At which pressure does the effective hole mass of Cu2O (Pn-3m) come to 0.336 mₑ, to within 0.007 mₑ? This is answered here by TPSS calculations using VASP. Calculations are available only at the settings 0, 4, 8 and 16 GPa.

A first calculation is made at 0 GPa, with the result 0.416 mₑ.

The first run was made at an extreme of the available settings, and the value obtained was too high. Only the settings on one side therefore remain, and 8 GPa is taken next. It gives 0.332 mₑ. The tolerance is met, and no further runs are needed. In all, two runs were made.